# Finding the pressure that gives Ge3N4 (P31c) the lattice parameter c we want

To find the pressure at which the lattice parameter c of Ge3N4 (P31c) comes to 5.9237 Å (within 0.0080 Å), I did a series of PET-MAD-S 1.6 calculations with UPET 0.3.1. The setup allows runs at 0, 4, 8 and 16 GPa, but not at any other setting.

The first run, at 0 GPa, gave 5.9384 Å.

With the current value too high, and given that pressure usually shortens the lattice parameters, the sensible next step was 4 GPa. It produced 5.8982 Å.

Neither of the adjacent settings 0 GPa and 4 GPa gets within the tolerance, although 5.9237 Å lies between what they give. The best of them is 0 GPa, with 5.9384 Å. By linear interpolation the target would be reached at about 1.5 GPa, which is not one of the available settings.